We looked for a crystal among 8 films that contain titanium whose density of states near the Fermi level is 0.54 states/eV per atom, within 0.01 states/eV per atom, calculating one candidate at a time using PBE in Quantum ESPRESSO.

For reference, here is the mean nearest-neighbour distance of every candidate, taken from previous calculations.

| candidate | crystal structure | film | mean nearest-neighbour distance (Å) |
|---|---|---|---|
| TiNbO4(100) | Cmmm | 6.7 Å | 1.9111 |
| TiSi2(001) | Cmcm | 5.4 Å | 2.4903 |
| Zr2Ti2NbN5(100) | C2/m | 9.1 Å | 2.0781 |
| TiTaNbC3(110) | I4mm | 8.9 Å | 2.1198 |
| Ti4CN3(11-20) | R-3m | 6.0 Å | 2.0126 |
| TiAlNiRu(110) | P4mm | 4.3 Å | 2.4664 |
| TiRu(110) | CsCl type | 10.9 Å | 2.6121 |
| TiGe2(001) | Fddd | 8.8 Å | 2.6193 |

The choice is guided by earlier results for films that contain titanium. In these, crystals with a larger mean nearest-neighbour distance mostly also have a higher density of states near the Fermi level.

A first calculation for Zr2Ti2NbN5(100) yields a density of states near the Fermi level of 0.56 states/eV per atom. That is too high, so a crystal with a smaller mean nearest-neighbour distance comes next: Ti4CN3(11-20), with a mean nearest-neighbour distance of 2.0126 Å. It gives 0.54 states/eV per atom. So this is the crystal we were after, and no further candidates need checking.